The question here is the biaxial strain in the (001) plane at which GaIn3As4 (P-43m) attains a volume per atom of 26.40 Å³, within 0.05 Å³, and it is answered by calculations with PBEsol in GPAW 26.7.0. Runs could be performed at -1.5, 0, +1.5 and +3 % and at no other settings.

Starting at +1.5 %, the value obtained is 27.10 Å³.
The value so far was too high. Since stretching a crystal usually gives it more volume, the next run moved to −1.5 %, which gave 26.39 Å³.
That result is within the tolerance, and no further runs were needed.